The question addressed was which of 13 films that contain gallium attains a surface energy of 0.4 J/m², within 0.1 J/m². The surface energy was calculated successively for single candidates, using PBEsol with VASP.

The candidates are listed below together with their mean nearest-neighbour distance, taken from earlier calculations.

| candidate | crystal structure | film | mean nearest-neighbour distance (Å) |
|---|---|---|---|
| GaAlN2(100) | Pmn2_1 | 6.3 Å | 1.8396 |
| Ga2CO(11-20) | P3m1 | 8.3 Å | 1.9245 |
| AlGaS3(100) | C2/m | 15.1 Å | 2.2873 |
| Ga2SbAs(11-20) | R3m | 6.3 Å | 2.4992 |
| AlGaSbAs(11-20) | P3m1 | 6.3 Å | 2.4992 |
| Al2Ga2SbAs3(11-20) | R3m | 6.1 Å | 2.4724 |
| Ga3AlN4(11-20) | P3m1 | 6.3 Å | 1.8583 |
| GaBSb2(11-20) | P3m1 | 7.9 Å | 2.3463 |
| GaSiO3(10-11) | P-31m | 10.1 Å | 1.7675 |
| Ga2In3AsP4(010) | Imm2 | 4.1 Å | 2.3956 |
| Al2Ga4Sb3As3(010) | Cm | 6.3 Å | 2.5078 |
| Ga2AuBi3(11-20) | P6/mmm | 8.2 Å | 2.8674 |
| Ga2CuAgO4(11-20) | P-6m2 | 7.5 Å | 1.9013 |

Since, for films that contain gallium, a larger mean nearest-neighbour distance has mostly been accompanied by a lower surface energy in earlier results, candidates are chosen with this in view.

1. For Al2Ga2SbAs3(11-20), calculated first, the result was 0.7 J/m².
2. A result above the target was obtained, so Al2Ga4Sb3As3(010) was selected, having a larger mean nearest-neighbour distance of 2.5078 Å. The calculation gave 0.6 J/m².
3. Since the last result was too high, a candidate with a larger mean nearest-neighbour distance was taken. For Ga2AuBi3(11-20) (2.8674 Å), 0.4 J/m² was obtained.

This crystal is therefore the one that was sought, and the search is ended.